Here the search runs over 12 point defects in crystals that contain tantalum: the aim is a maximum atomic orbital moment of 0.140 μB, within 0.005 μB, and each candidate is calculated on its own with PBEsol+SOC in VASP. Each structure had first been relaxed with r2SCAN, a separate method from that used for the calculations themselves.

Previous calculations supply the maximum atomic spin moment of all the candidates, gathered in the table below.

```
candidate    crystal structure                                      defect  max. spin moment of an atom (μB)
LaTaO4                  Cmc2_1                  Ba-doped, cell of 24 atoms                             0.348
TaAl3                   I4/mmm                  Fe-doped, cell of 36 atoms                             2.606
TaInO4                    P2/c                  Ge-doped, cell of 24 atoms                             0.261
LiTaO3                     R3c                  Fe-doped, cell of 40 atoms                             3.165
Ba3MgTaNbO9               P3m1  Ba vacancy (site 1 of 3), cell of 29 atoms                             0.321
TaGa2SbO8                 Cmmm                Ga vacancy, cell of 23 atoms                             0.606
Ta3NbO10                    Cm                                       10% N                             0.466
Li3TaO4                  I-43m                  Zn-doped, cell of 32 atoms                             0.368
YTaO4                     P2/c                  Ru-doped, cell of 24 atoms                             1.851
MgTa2O6               P4_2/mnm                  Cu-doped, cell of 36 atoms                             0.608
Ta2O5                     Cmmm                  Cr-doped, cell of 28 atoms                             1.017
Ba2LaTaO6                  R-3                  Mo-doped, cell of 40 atoms                             0.678
```

Among point defects in crystals that contain tantalum, a larger maximum atomic spin moment has usually gone hand in hand with a larger maximum atomic orbital moment. That pattern steers the search. The search opens with Zn-doped Li3TaO4, and the result is 0.052 μB. Too low, so we turn to a larger maximum atomic spin moment, choosing Ru-doped YTaO4 (1.851 μB), which gives 0.046 μB. Here the rule of thumb fails: the value for Ru-doped YTaO4 moves away from the target, so the maximum atomic spin moment cannot be all that matters. The search carries on. To bring the value up, the next choice has a larger maximum atomic spin moment: Fe-doped LiTaO3, at 3.165 μB, giving 0.256 μB. Joining the last two results with a straight line gives a maximum atomic spin moment of about 2.439 μB for the target, and among the remaining crystals Fe-doped TaAl3 (2.606 μB) lies nearest. Its result is 0.138 μB. That settles it: this is the crystal that meets the target of 0.140 μB.